A search among crystals of space group P4/nmm for a chosen maximum atomic spin moment

Among 8 crystals of space group P4/nmm, I wanted to find one with a maximum atomic spin moment of 3.881 μB, allowing 0.020 μB. Rather than calculating all of them, I computed the maximum atomic spin moment with PBE in GPAW for one candidate after another. From earlier calculations, the volume per atom of each candidate is already known. I list these values in the following table.

| candidate | volume per atom (Å³) |
|---|---|
| MnAuAs | 17.963 |
| NaMnAs | 19.941 |
| NaMnP | 16.698 |
| CsMnBi | 36.916 |
| NaMnBi | 25.682 |
| NaMnSb | 24.167 |
| KMnBi | 31.056 |
| Sr2FeO3F | 14.331 |

To choose among the candidates, I rely on a trend seen in earlier results for crystals of space group P4/nmm: where the volume per atom is larger, the maximum atomic spin moment is mostly larger as well.

The first candidate is MnAuAs, with a maximum atomic spin moment of 3.533 μB.

Since the value falls short of the target, the next candidate should have a larger volume per atom. I chose NaMnAs (19.941 Å³) and obtained 3.429 μB.

The result for NaMnAs moved away from the target, contrary to the rule of thumb, so the volume per atom is evidently not all that matters. I continue the search nonetheless. Since the value falls short of the target, the next candidate should have a larger volume per atom. I chose NaMnSb (24.167 Å³) and obtained 3.561 μB.

The straight line through the previous two points meets the target at a volume per atom near 34.412 Å³. I chose CsMnBi, at 36.916 Å³, as the nearest remaining candidate and found 3.893 μB.

That matches the target of 3.881 μB, and the search among the crystals is complete.